Target: a minimum direct gap of 0.97 eV, within 0.20 eV, among 14 crystals of two elements. Candidates are computed in turn with PBEsol+D3(BJ) in GPAW. Relaxation of the structures was done earlier with PBEsol, not with the method used here.

The mean atomic mass of each candidate is already known:

| candidate | structure | mean atomic mass (u) |
|---|---|---|
| BeO | zinc blende | 12.51 |
| AlN | zinc blende | 20.49 |
| SiO2 | P4_12_12 | 20.03 |
| CdSe | zinc blende | 95.69 |
| AlAs | wurtzite | 50.95 |
| SnO2 | rutile | 50.24 |
| ZnSe | zinc blende | 72.18 |
| SiO2 | P6_222 | 20.03 |
| La2O3 | P-3m1 | 65.16 |
| SiS2 | I-42d | 30.74 |
| InSe | Pnnm | 96.90 |
| MgO | wurtzite | 20.15 |
| CdS | zinc blende | 72.23 |
| LiC | Immm | 9.48 |

For crystals of two elements, earlier results suggest that the minimum direct gap is mostly smaller where the mean atomic mass is higher, so the choice follows the mean atomic mass. First candidate: SiS2, with a minimum direct gap of 2.99 eV. This is too high. The next candidate should have a higher mean atomic mass. La2O3, at 65.16 u, gives 3.87 eV. La2O3 breaks the rule of thumb and moves away from the target. Since mean atomic mass is not all that counts, the search goes on. To come down, the next choice is InSe, whose mean atomic mass of 96.90 u is higher. It gives 1.04 eV. This crystal is the one the search was looking for.